# A target effective electron mass among crystals that contain tellurium

Which of 11 crystals that contain tellurium has an effective electron mass of 1.53 mₑ, within 0.05 mₑ? To find out, we calculate the effective electron mass with PBEsol in GPAW, one candidate at a time.

For each candidate, the band gap is known from previous calculations. These values are collected here.

| candidate | structure | band gap (eV) |
|---|---|---|
| KNa3Te2O6 | P-3 | 3.531 |
| Zn5PbTe6 | P3m1 | 0.460 |
| Zn2Cd2TeSeS2 | P-42_1m | 0.779 |
| Cd3TeSeS | Cm | 0.420 |
| LiSbTe2 | Fd-3m | 0.901 |
| ZnCd6Te6S | Cm | 0.575 |
| CdSnTeS | P3m1 | 0.420 |
| Cd2Pb2Te3Se | P3m1 | 1.178 |
| WPb2TeO8 | I-4 | 2.280 |
| BeCd2Te2S | I-4m2 | 0.951 |
| Zn3CdTeSe3 | R3m | 0.781 |

Our choice was guided by earlier results for crystals that contain tellurium, which show that those with a larger band gap mostly also have a larger effective electron mass. The first candidate is Cd3TeSeS, and its effective electron mass comes out as 0.06 mₑ. That lies below the target, so we move to KNa3Te2O6, which has a larger band gap of 3.531 eV. The calculation gives 1.51 mₑ. So this is the crystal that was sought, and the search ends at this point.